A search through films with (11-20) faces that contain arsenic for a wanted ionisation energy

Which of 10 films with (11-20) faces that contain arsenic has an ionisation energy of 4.70 eV, within 0.04 eV? To answer this, the ionisation energy was calculated one candidate at a time using PBE+D3(BJ) in CP2K. The crystal structures used here had already been relaxed with PBEsol before these calculations were carried out. Earlier calculations provide the band gap of all the candidates, and these values are collected in the following table.

| candidate | crystal structure | film | band gap (eV) |
|---|---|---|---|
| In2AsN(11-20) | P3m1 | 7.7 Å | 0.39 |
| Mg2AsI(11-20) | R3m | 8.8 Å | 1.41 |
| Al2In3Sb4As(11-20) | R3m | 8.9 Å | 0.83 |
| Al3AsP2(11-20) | P3m1 | 3.9 Å | 2.17 |
| Cd2AsCl(11-20) | R3m | 4.4 Å | 1.97 |
| LaZnAgAs2(11-20) | P3m1 | 4.3 Å | 0.97 |
| Al2Ga2SbAs3(11-20) | R3m | 10.2 Å | 0.52 |
| GaAs(11-20) | wurtzite | 12.0 Å | 1.18 |
| Al4SbAsP2(11-20) | R3m | 4.0 Å | 1.95 |
| GaIn2As3(11-20) | P3m1 | 4.2 Å | 1.57 |

The choice of candidates was guided by earlier results for films with (11-20) faces that contain arsenic, which show that those with a larger band gap mostly have a higher ionisation energy as well. Starting with Al4SbAsP2(11-20), the ionisation energy comes out as 5.71 eV. Because the last result is too high, Al2In3Sb4As(11-20) was taken next, as its band gap of 0.83 eV is smaller, and the calculation gives 4.71 eV. This value is sufficiently close to the target, so this crystal is the one the search was aiming for.